## Shear strain between [11-20] and [1-100] needed for a chosen band gap in GaIn3TeSe3 (P3m1)

The aim here is to find the shear strain between [11-20] and [1-100] at which GaIn3TeSe3 (P3m1) has a band gap of 0.54 eV, give or take 0.01 eV. Each run uses GLLB-SC in GPAW 26.7.0. The geometries come from an earlier relaxation with PBE+D3(BJ). Runs can be done only at 0, +0.75, +1.5 and +2.25 %, and at no other settings.

At 0 %, the first result is 0.57 eV. Run one used an extreme setting, and its value was too high. That leaves settings on one side only, and +1.5 % comes next, giving 0.49 eV. A straight line through the last two runs reaches the target at about +0.56 %. The nearest available setting is +0.75 %, which gives 0.54 eV. That is within tolerance of the target, so the search stops here after three runs.